Aim of these runs: find the shear strain between [100] and [001] at which the minimum direct gap of Al4SeC2S (I-4) comes to 1.176 eV within 0.009 eV. Method: PBEsol, program: the unnamed code. My calculations are restricted to 0, +1.8, +3.6 and +5.4 %, so the answer has to come from those runs.

Starting point: +1.8 %, giving 1.324 eV. That is too high, and one run does not tell me which way to move, so I try +3.6 % next. It gives 1.254 eV.

From a straight line through the last two runs the target should lie at about +5.6 %. At +5.4 %, the closest I can use, I get 1.172 eV. This is close enough to 1.176 eV, and the search ends.